**Tuning the band gap of MgTe (P6_3mc) by pressure**

The question is which pressure brings the band gap of MgTe (P6_3mc) to 3.217 eV, within 0.040 eV. It is answered with HSE06@PBE in GPAW. The crystal structures were relaxed with PBE before these calculations. Values are available at 0, 1.5, 3 and 4.5 GPa. Other settings have no entries.

First run: at 0 GPa, 3.110 eV. The first result, from an end setting, was too low. Settings on one side are all that is left. We try 3 GPa next. The result is 3.476 eV. By a straight line through the last two points, the target lies at about 0.9 GPa. Nearest setting: 1.5 GPa. Result: 3.304 eV. No available setting works. 0 GPa gives a result on one side of 3.217 eV and 1.5 GPa on the other. They are neighbours. Both miss the tolerance. The nearest result is 3.304 eV, from 1.5 GPa. Interpolating between the two gives about 0.8 GPa.